Calculations with MACE-MPA-0 in MACE are used to find, among 11 crystals of space group R-3m, one with a longitudinal speed of sound of 3.20 km/s within 0.20 km/s. Each calculation treats a single candidate.

The table below gives the known mean atomic mass of every candidate.

```json
[
  {"candidate": "TlCd3", "mean atomic mass (u)": 135},
  {"candidate": "Mg6Sb3As", "mean atomic mass (u)": 59},
  {"candidate": "BaCaC2O6", "mean atomic mass (u)": 30},
  {"candidate": "LiCuO2", "mean atomic mass (u)": 26},
  {"candidate": "Ti3AlN4", "mean atomic mass (u)": 28},
  {"candidate": "YInN2", "mean atomic mass (u)": 58},
  {"candidate": "K2SrC2O6", "mean atomic mass (u)": 26},
  {"candidate": "Li6ZnCd", "mean atomic mass (u)": 27},
  {"candidate": "Mg6CdO7", "mean atomic mass (u)": 26},
  {"candidate": "Cd2PI", "mean atomic mass (u)": 96},
  {"candidate": "Zr5Al2C3", "mean atomic mass (u)": 55}
]
```

The selection relies on a trend found earlier for crystals of space group R-3m: a higher mean atomic mass mostly accompanies a lower longitudinal speed of sound.

For Mg6Sb3As, the first candidate, the calculation gives 4.32 km/s.

Being above the target, the result points to a crystal with a higher mean atomic mass. For Cd2PI, with 96 u, the calculation gives 3.24 km/s.

This is the crystal that was looked for, and the search stops here.